Screening crystals of space group R3 by band gap

Among 11 crystals of space group R3, we look for a band gap of 4.371 eV, with a tolerance of 0.090 eV. The band gap is calculated with HSE06@PBE in GPAW 26.7.0, one crystal after another. The structures used here come from an earlier relaxation with PBEsol.

We already know the mean atomic mass of all candidates. It is listed here.

\begin{tabular}{lr}
\hline
candidate & mean atomic mass (u) \\
\hline
Hf3Ge3N8 & 61.8 \\
MgZn5Te6 & 93.1 \\
ZnGeSn2O6 & 47.1 \\
MgCdGe2O6 & 37.8 \\
Mg2SiGeO6 & 24.5 \\
Zn5CdO6 & 44.6 \\
ZnCdGeSnO6 & 46.5 \\
Li2HfMoO6 & 38.4 \\
Ga5InP6 & 54.1 \\
MgZn5S6 & 45.3 \\
MgZn5Se6 & 68.8 \\
\hline
\end{tabular}

Earlier results for crystals of space group R3 show that those with a higher mean atomic mass mostly have a smaller band gap. This guides the choice of candidates. First we calculate Ga5InP6 and obtain 2.020 eV. We need a higher value, so we choose Mg2SiGeO6 with its lower mean atomic mass of 24.5 u. It gives 6.466 eV. A linear estimate from the last two results places the target near a mean atomic mass of 38.4 u. The closest remaining candidate is Li2HfMoO6, with 38.4 u. It gives 4.354 eV. So this is the crystal that matches the target of 4.371 eV, and the search ends.